Take AlSb (zinc blende). Which strain along [110] under uniaxial stress gives it a minimum direct gap of 1.262 eV, to within 0.004 eV? We'll find out by running LDA in FLEUR. Structures first, then these numbers. The structures were relaxed with PBEsol. We can't pick any setting we like. We can run at -2.4, -1.6, -0.8 and 0 %, and only there.

At 0 %, the result is 1.349 eV. That's our starting point. Too high at the extreme setting. So we can drop that end and look only the other way. -1.6 % is next. The result is 1.299 eV. Draw a straight line through the last two runs. It hits the target at about -2.78 %. The nearest setting we can use is -2.4 %. There we get 1.262 eV. That is within the tolerance. We stop here.